**Screening crystals that contain magnesium by transverse speed of sound**

The search covers 8 crystals that contain magnesium. The goal is a transverse speed of sound of 3.757 km/s, within 0.050 km/s. Each candidate is calculated in turn with vdW-DF-C09 in SIESTA. For each candidate, the mean nearest-neighbour distance is already known from earlier calculations. The values follow.

```
candidate          mean nearest-neighbour distance (Å)
LiMg2Ga (Heusler)                                2.881
MgScAg2 (Heusler)                                2.883
MgGeN2 (R-3m)                                    2.103
LiMg2Ag (Heusler)                                2.863
LiMg2Zn (Heusler)                                2.841
MgAg (CsCl type)                                 2.847
Mg3P2 (P-3m1)                                    2.602
CsKMg2F6 (Fm-3m)                                 2.227
```

For crystals that contain magnesium, earlier results link mean nearest-neighbour distance and transverse speed of sound. A larger mean nearest-neighbour distance usually comes with a lower transverse speed of sound. The next candidate is chosen on this basis. LiMg2Ag goes first and gives 2.773 km/s. That is too low. The next candidate has a smaller mean nearest-neighbour distance. It is Mg3P2, at 2.602 Å, and it gives 3.738 km/s. This crystal is the one sought. No further candidates need checking.